The question here concerns GaP (wurtzite): for what thickness of a film with (10-10) faces is its mean nearest-neighbour distance equal to 2.3212 Å, within 0.0020 Å? I address it with PET-OMat-S, as implemented in UPET 0.3.1. Calculations are available only at the following settings: 6.7, 10.1, 13.5 and 16.8 Å.

I started the search at 16.8 Å, where the value comes out as 2.3578 Å.

I began at one end of the range of settings, and the result there was too high. All remaining candidates lie on the opposite side, so the second run uses 10.1 Å. It gives 2.3409 Å.

The direction was right, the distance too small. Going on to 6.7 Å, I find 2.3220 Å.

That is close enough to 2.3212 Å, and the search is complete.